At which biaxial strain in its plane does the minimum direct gap of Mo2SeS3 (single layer) come to 1.180 eV, within 0.010 eV? This was answered with GFN1-xTB calculations in tblite 0.8.0. Runs were possible only at 0, +0.5, +1 and +2 %.

A first calculation at +0.5 % returned 1.340 eV. Since the result was too high and the direction was not yet known, a run at 0 % was added. It returned 1.397 eV. A straight line through the two latest runs gave about +1.90 % for the target, so the next run was at +2 %, the closest available. It gave 1.183 eV. The tolerance was met at this point, and the search for 1.180 eV was complete.